# Searching crystals of space group R-3m that contain copper for a target bulk modulus

Among 12 crystals of space group R-3m that contain copper, we look for one with a bulk modulus of 115.7 GPa within 5.0 GPa. PET-OMAD-S calculations in UPET 0.3.1 handle one candidate after the other.

Earlier calculations give the formation energy of each candidate, listed below.

\begin{tabular}{lr}
\hline
candidate & formation energy (eV/atom) \\
\hline
Cu2AgPt & -0.0180 \\
CuAg & 0.1218 \\
CuAg3Ru4 & 0.5235 \\
CuRu & 0.3030 \\
TaCu & 0.2591 \\
K3Cu3As2 & -0.2619 \\
CuIr & 0.0776 \\
Al2Cu5Rh & -0.2432 \\
Al2Cu5Ag & -0.1300 \\
TiCu & 0.0726 \\
Cu5Pt3 & -0.1354 \\
Al4CuPt & -0.5100 \\
\hline
\end{tabular}

In earlier results, crystals of space group R-3m that contain copper whose formation energy is higher mostly show a bulk modulus that is higher. The choice of candidates relies on this. The search begins with CuAg, which gives 131.9 GPa. Too high, so we choose TiCu, whose formation energy is lower at 0.0726 eV/atom. Its result is 114.8 GPa. This is the crystal the search looks for, so the search stops.